### Search among crystals of space group R3m for a given maximum zone-centre phonon frequency without LO shift

Candidates are 10 crystals of space group R3m. Want maximum zone-centre phonon frequency without LO shift at 251.1 cm⁻¹, within 20.0 cm⁻¹. PET-OMat-S in UPET, one at a time.

The table lists the bulk modulus for each candidate. These values come from earlier calculations.

<table>
<tr><th>candidate</th><th>bulk modulus (GPa)</th></tr>
<tr><td>TaNb3Co8</td><td>206.7</td></tr>
<tr><td>MgHg4Te2Se3</td><td>37.7</td></tr>
<tr><td>AlGa4Sb2As3</td><td>51.8</td></tr>
<tr><td>Al2In3Sb2As3</td><td>46.9</td></tr>
<tr><td>Hf2Ti2NbN5</td><td>266.4</td></tr>
<tr><td>Cu5SeS4</td><td>80.9</td></tr>
<tr><td>InBSbP</td><td>68.0</td></tr>
<tr><td>MnCd4Te4Se</td><td>37.0</td></tr>
<tr><td>TaWMoC2</td><td>279.8</td></tr>
<tr><td>Al5As4P</td><td>70.3</td></tr>
</table>

Among crystals of space group R3m, earlier results link a higher bulk modulus to a higher maximum zone-centre phonon frequency without LO shift in most cases. The choice follows this. First calculation, Al5As4P: 430.3 cm⁻¹. Too high. Next comes MnCd4Te4Se, whose bulk modulus is lower at 37.0 GPa. Its result is 190.1 cm⁻¹. Linear estimate: bulk modulus near 45.5 GPa. Nearest remaining candidate is Al2In3Sb2As3, at 46.9 GPa. Got 340.9 cm⁻¹. The value is too high. With a lower bulk modulus of 37.7 GPa, MgHg4Te2Se3 is next and gives 238.8 cm⁻¹. The crystal we looked for is found. The search ends.